Among 12 crystals with the half-Heusler structure, we look for one with a mean nearest-neighbour distance within 0.020 Å of 2.931 Å. Calculations with PET-OMat-S in UPET are run for one candidate at a time.

Below, each candidate is listed with its mean atomic mass, which is known beforehand.

```
candidate  mean atomic mass (u)
TiNiGe                    59.73
MnPdSb                    94.37
LiCdN                     44.45
CaMgGe                    45.67
ZnNiSb                    81.94
YPdBi                    134.77
ZrCoBi                   119.71
LaPtSb                   151.92
TmNiP                     86.20
CuClF                     39.33
NaZnAs                    54.43
YNiBi                    118.86
```

In crystals with the half-Heusler structure, as earlier results show, the mean nearest-neighbour distance is mostly larger where the mean atomic mass is higher. This points to which candidate to take. Our first choice is MnPdSb, and its mean nearest-neighbour distance is 2.693 Å. The result is below the target. We therefore turn to a crystal with a higher mean atomic mass, namely YPdBi (134.77 u), and obtain 2.916 Å. Its value matches the target of 2.931 Å within the tolerance, and the search stops after two runs.